This section seeks, among 11 crystals of space group Pnma, one whose density is 16.54 g/cm³ within 0.40 g/cm³. Each candidate is calculated in turn with PBEsol in VASP 6.6.1. The following table gives the known mean atomic mass of every candidate.

| candidate | mean atomic mass (u) |
|---|---|
| LiMgAs | 35 |
| CoWSi | 90 |
| Na2S | 26 |
| CsSeCN | 59 |
| Pt2Ge | 154 |
| ZrNi | 75 |
| CrNiO4 | 29 |
| IrGe | 132 |
| SrHfO3 | 63 |
| CaZrO3 | 36 |
| InF3 | 43 |

As earlier results for crystals of space group Pnma show, those with a higher mean atomic mass tend to have a higher density, which serves as a guide in choosing candidates.

The first candidate is IrGe, with a density of 14.23 g/cm³. Since the value is too low, a crystal with a higher mean atomic mass is chosen next. This is Pt2Ge, with 154 u, and it gives 16.72 g/cm³. This meets the target: Pt2Ge gives 16.72 g/cm³, reached after two runs.